## Identifying a crystal with a prescribed ionisation energy among films with (11-20) faces

The goal was to identify which of 13 films with (11-20) faces has an ionisation energy of 5.241 eV to within 0.050 eV. For this purpose, the ionisation energy was calculated with PBEsol+D3(BJ) in GPAW, one candidate after another. The geometries underlying these results were relaxed with r2SCAN in a preceding step. For each candidate, the band gap obtained in earlier calculations is given in the table below.

| candidate | crystal structure | film | band gap (eV) |
|---|---|---|---|
| ZnBeCdSe3(11-20) | P3m1 | 4.0 Å | 2.5 |
| CdHgSeS(11-20) | P3m1 | 8.5 Å | 1.2 |
| Ga2AsN(11-20) | P3m1 | 3.6 Å | 2.1 |
| Al2GaAs2P(11-20) | P3m1 | 4.0 Å | 1.9 |
| Al2SbAs(11-20) | R3m | 10.5 Å | 0.5 |
| InBP2(11-20) | R3m | 3.6 Å | 1.2 |
| MgHg2Te2S(11-20) | P3m1 | 4.5 Å | 1.8 |
| InAs(11-20) | wurtzite | 4.3 Å | 1.8 |
| AlInSbP(11-20) | R3m | 4.3 Å | 1.7 |
| GePb2C(11-20) | R3m | 4.0 Å | 0.5 |
| Ge3Sn(11-20) | P3m1 | 8.3 Å, H-capped | 1.1 |
| Cs2O(11-20) | R-3m | 18.6 Å | 0.8 |
| Al2InP3(11-20) | P3m1 | 6.0 Å | 0.6 |

Among films with (11-20) faces, earlier results indicate that a larger band gap is mostly accompanied by a higher ionisation energy. This relation was used to select the next candidate. For the first candidate, ZnBeCdSe3(11-20), we obtain an ionisation energy of 6.053 eV. As the value lies above the target, the search continued with Al2GaAs2P(11-20), which has a smaller band gap of 1.9 eV and gives 5.678 eV. This is above the target, so we turned to a crystal with a smaller band gap, namely AlInSbP(11-20) (1.7 eV), which gives 5.252 eV. For AlInSbP(11-20), we obtain 5.252 eV, which meets the target, so no further candidates were calculated beyond the three runs already made.